Target formation energy: a search over crystals of space group P2/m

We searched 14 crystals of space group P2/m for a formation energy of −1.657 eV/atom within 0.100 eV/atom, calculating one candidate at a time with PBE in VASP. Below are the mean nearest-neighbour distances of the candidates, as found in earlier calculations.

| candidate | mean nearest-neighbour distance (Å) |
|---|---|
| HfTi2NbN4 | 2.166 |
| WMo7N8 | 2.174 |
| TiNbMo4 | 2.716 |
| Sr5SbP2O12 | 1.972 |
| YScO3 | 2.150 |
| Mg8ZnCdO10 | 2.131 |
| Al5In | 2.861 |
| Ca3Mg3N4 | 2.142 |
| YSc5N6 | 2.261 |
| Sc7AlN8 | 2.217 |
| Sc7InN8 | 2.250 |
| BaSnF6 | 2.183 |
| Al5Cd | 2.837 |
| TiTa5Ru6 | 2.655 |

Earlier results for crystals of space group P2/m show that those with a larger mean nearest-neighbour distance mostly have a higher formation energy, which guides the choice.

1. First up is Sc7AlN8: −1.784 eV/atom.
2. Too low. Next is Sc7InN8, with the larger mean nearest-neighbour distance of 2.250 Å, giving −1.619 eV/atom.

This lies close enough to the target of −1.657 eV/atom, which makes this crystal the answer.